For SrCaO4 (I422), the maximum zone-centre phonon frequency without LO shift is to be brought to 866.0 cm⁻¹, within 0.7 cm⁻¹, by choice of strain along [001] under uniaxial stress. Each run is a calculation with r2SCAN in the unnamed plane-wave code. The calculations are restricted to the settings -1.5, 0, +1.5 and +3 %.

The search begins at 0 %, where the value is 875.9 cm⁻¹.

Since the value exceeds the target and one run gives no direction, the next run is at -1.5 %. The result is 880.7 cm⁻¹.

A straight line through the last two runs reaches the target at about +3.1 %. The nearest available setting is +3 %, which gives 866.2 cm⁻¹.

The tolerance is met, so no further run is needed.